With HSE06 in the unnamed plane-wave code, the band gap of 13 crystals that contain oxygen is calculated in turn to find one within 0.2 eV of 2.9 eV. The structures were relaxed beforehand with PBE.

The mean atomic mass of each candidate is already known:

| candidate | mean atomic mass (u) |
|---|---|
| YScO3 (R32) | 36.4 |
| HfSnO4 (R-3m) | 60.2 |
| LuYAl2O6 (Pmma) | 41.4 |
| HfWO5 (I4mm) | 63.2 |
| TaAsO4 (Pnna) | 53.3 |
| YTaO4 (P-4m2) | 55.6 |
| ZrRuPb2O6 (P4/mmm) | 70.3 |
| Si3SnO8 (Pmm2) | 27.6 |
| SrCaZr2O6 (P4/mmm) | 40.6 |
| Mg3Zn2O5 (Immm) | 28.4 |
| SrBe3O4 (P-62c) | 22.3 |
| AlPt2O4 (spinel) | 68.7 |
| BaSr2Sn3O9 (P-3m1) | 54.2 |

Among crystals that contain oxygen, a higher mean atomic mass mostly goes with lower values of band gap, according to earlier results. The search uses this.

1. For Mg3Zn2O5, the first candidate, the band gap is 4.2 eV.
2. This is above the target. A candidate with a higher mean atomic mass should help, and SrCaZr2O6 has one, at 40.6 u. Its result is 4.8 eV.
3. Against the rule of thumb, SrCaZr2O6 moved the result away from the target. The mean atomic mass alone does not decide, and the search continues. We need to bring the value down, so the next crystal should have a higher mean atomic mass. We pick YTaO4 (55.6 u) and get 3.9 eV.
4. This is more than the target, which points toward a higher mean atomic mass. HfWO5, with 63.2 u, gives 2.9 eV.

This crystal is the one looked for, found after four runs.